# Finding a crystal with a chosen density among crystals that contain copper

Among 11 crystals that contain copper, we search for one with a density of 14.511 g/cm³ within 0.100 g/cm³, calculating each candidate separately with PET-OMat-S in UPET. The following table gives the known mean atomic mass of each candidate.

| candidate | mean atomic mass (u) |
|---|---|
| Al2CuAg2 (C2/m) | 66.65 |
| Mn9Cu3CN2 (P-3m1) | 48.34 |
| CuPd3Sn4 (P-3m1) | 107.21 |
| CuAuSn2 (P-3m1) | 124.48 |
| ZnCo3NiCu3 (P-6m2) | 61.44 |
| NiCuSb2 (P-3m1) | 91.44 |
| CoCuAg (Imm2) | 76.78 |
| AlCuAg2 (I-4m2) | 76.57 |
| CuAu (P4/mmm) | 130.26 |
| NaCuSe (P4/nmm) | 55.17 |
| LiInCuAu (F-43m) | 95.57 |

Among crystals that contain copper, a higher mean atomic mass has mostly come with a higher density in earlier results. The search used this to decide which candidate to try.

Al2CuAg2 is calculated first, with a result of 7.106 g/cm³. Since the value is too low, the next candidate is CuAu, with a higher mean atomic mass of 130.26 u. Its result is 14.533 g/cm³. This is within the tolerance, and the search ended after two runs with this crystal.